At what pressure does the band gap of ZnSnO2 (Pmm2) come to 0.720 eV, within 0.030 eV? To answer this, we ran calculations with PBE+D3(BJ) in VASP 6.6.1 at a sequence of settings. The calculations could only be carried out at 0, 2, 4 and 6 GPa, so the answer has to be read from these settings.

We began at 0 GPa and obtained 1.305 eV. Since the first result was too high and had come from a setting at the edge of the range, every remaining candidate lay on a single side of it. The search moved to 4 GPa, and this run gave 1.003 eV.

From a linear estimate based on the last two runs we expected the target at about 7.7 GPa, so we ran at 6 GPa, the closest setting available, and obtained 0.724 eV. The result matches the target of 0.720 eV within the tolerance, and with three runs made the search was finished.